For PdPtSi (P3m1), we search for the shear strain between [1-100] and [0001] that gives a mean nearest-neighbour distance of 2.4291 Å, within 0.0009 Å. Each run uses PBE in the unnamed plane-wave code. The workflow accepts only 0, +1.5, +3 and +4.5 % as settings, so the answer has to come from this list.

We begin with +3 %, which gives 2.4346 Å. The value is too high. With only one run we cannot tell the direction, so a second run at +1.5 % follows and gives 2.4407 Å. From the last two runs, a linear estimate gives about +4.4 %. The nearest setting we can use is +4.5 %, and it gives 2.4286 Å. This meets the target of 2.4291 Å within the tolerance, which ends the search after three runs.